### Identifying a crystal with a prescribed maximum gap near the Fermi level among point defects in crystals that contain tin

Calculations with r2SCAN in VASP are used to find, among 12 point defects in crystals that contain tin, a crystal with a maximum gap near the Fermi level of 0.516 eV, within 0.100 eV. The candidates are treated one at a time.

Previous calculations have established the distance to the site's neighbours of each candidate. The table below presents these values.

| candidate | crystal structure | defect | mean distance to neighbours (Å) |
|---|---|---|---|
| GeSnTeS | R3m | P-doped, cell of 28 atoms | 2.4660 |
| WSnO5 | C2 | Bi-doped, cell of 28 atoms | 2.2107 |
| Cu2ZnSnS4 | I-42m | Al-doped, cell of 32 atoms | 2.2760 |
| SnC | P6_3mc | 6.25% N | 2.2042 |
| ZrPtSn | half-Heusler | Ga-doped, cell of 48 atoms | 2.7204 |
| Hf2GeSnO8 | Immm | Ta-doped, cell of 36 atoms | 2.0143 |
| Mg2SiSnO6 | R3 | Ga-doped, cell of 40 atoms | 2.0093 |
| ZnSnO3 | R3c | Cd-doped, cell of 40 atoms | 2.1581 |
| PtSnSe4 | – | 16.7% Al, sheet | 2.5720 |
| Mg4SiSnO8 | F-43m | Cd-doped, cell of 28 atoms | 2.2436 |
| Si3Sn | P-4m2 | Al-doped, cell of 32 atoms | 2.4432 |
| Hf2Sn2TeS7 | Cm | Sc-doped, cell of 24 atoms | 2.5861 |

Among point defects in crystals that contain tin, a larger distance to the site's neighbours has generally been found to accompany a smaller maximum gap near the Fermi level in earlier results. The selection of candidates is guided accordingly.

As the first candidate, Bi-doped WSnO5 is calculated, yielding a maximum gap near the Fermi level of 0.847 eV. The result is above the target, which points to a crystal with a larger distance to the site's neighbours. For Al-doped Cu2ZnSnS4, with a distance to the site's neighbours of 2.2760 Å, the value obtained is 0.583 eV. The deviation from the target lies within the tolerance. This crystal is accordingly the one sought, found after two runs.